Finding the share of Nb replaced by V that gives TaNb5N6 (P-62m) a chosen lattice parameter a

The question is which share of Nb replaced by V gives TaNb5N6 (P-62m) a lattice parameter a of 5.139 Å, with a tolerance of 0.010 Å. Runs with r2SCAN in VASP settle it. The calculations cover only the settings 0, 20, 60, 80 and 100 %.

A first calculation at 60 % returns 4.975 Å. The result lies below the target. Since a single run does not show the direction, we try 100 % next and obtain 4.848 Å. Drawing a straight line through the last two results, we expect the target at about 8 %. The nearest setting we can use is 0 %, which yields 5.138 Å. The value falls within the tolerance, which concludes the search.

All runs from the preceding discussion appear in the table below in the order of their execution.

| share replaced (%) | a (Å) |
|---|---|
| 60 | 4.975 |
| 100 | 4.848 |
| 0 | 5.138 |